# Using the biaxial strain in the (110) plane to reach a target mean nearest-neighbour distance for Hf2SiSnO8 (I-4m2)

Here we want to know what biaxial strain in the (110) plane brings the mean nearest-neighbour distance of Hf2SiSnO8 (I-4m2) to 1.815 Å, within a tolerance of 0.001 Å. Each step is a calculation with PBEsol using VASP 6.6.1. You cannot pick any value you like here. Runs are possible at -4.5, -3, -1.5 and 0 %, and at no other settings.

Our first try is at 0 %, and it gives 1.839 Å. So far the value is too high. Since stretching a crystal usually moves its atoms apart, the next setting should lie on the side this points to, so we try -1.5 %. It gives 1.832 Å.

Using a straight line through the two latest results, the estimate is about -5.1 %. The closest setting we can use is -4.5 %, and it yields 1.815 Å. Since this lies within the tolerance, no further runs are needed.